Here we look for a crystal with a maximum gap near the Fermi level of 0.41 eV, within 0.02 eV, among 11 point defects in crystals that contain titanium. One candidate at a time is calculated with r2SCAN+D3(BJ) using VASP.

Since the change in volume per atom of each candidate was calculated earlier, we can list it right away:

| candidate | crystal structure | defect | change in volume (%) |
|---|---|---|---|
| TiSn2Se2S4 | P3m1 | 12.5% Al | -1.4 |
| Hf2TiS6 | P-3m1 | 12.5% In | -0.5 |
| HfTiS4 | P3m1 | In-doped, cell of 24 atoms | 1.5 |
| ZrTiSeS3 | P3m1 | Hf-doped, cell of 24 atoms | -0.3 |
| TiS3 | P2_1/m | Zr-doped, cell of 32 atoms | 1.8 |
| ZrTiSe2S2 | P3m1 | Br-doped, cell of 24 atoms | 1.6 |
| TiSnSeS3 | P3m1 | Bi-doped, cell of 24 atoms | 2.4 |
| TiSnSe2S2 | P3m1 | Ta-doped, cell of 24 atoms | -0.1 |
| TiZnAs2S8 | C2 | 6.25% P | 3.3 |
| ZrTiS4 | P-3m1 | Nb-doped, cell of 24 atoms | -2.6 |
| TiSn2S6 | P-3m1 | Zr-doped, cell of 36 atoms | 0.1 |

Among point defects in crystals that contain titanium, those with a larger change in volume per atom have mostly shown a larger maximum gap near the Fermi level in earlier results. That rule guides the choice here. We begin with Zr-doped TiS3. Its calculated maximum gap near the Fermi level is 0.62 eV. Because the result is too high, we choose Zr-doped TiSn2S6, whose change in volume per atom of 0.1 % is smaller. Its result is 0.71 eV. Contrary to expectation, Zr-doped TiSn2S6 moved the result away from the target. The change in volume per atom alone does not decide the outcome, and the search goes on. Because the result is too high, we choose TiSn2Se2S4 with 12.5% Al, whose change in volume per atom of -1.4 % is smaller. Its result is 0.23 eV. From the last two results, a linear estimate points to a change in volume per atom of roughly -0.8 %. We try Hf2TiS6 with 12.5% In, whose change in volume per atom of -0.5 % is nearest, and obtain 0.42 eV. That does it: Hf2TiS6 with 12.5% In gives 0.42 eV, within range of 0.41 eV, after four runs.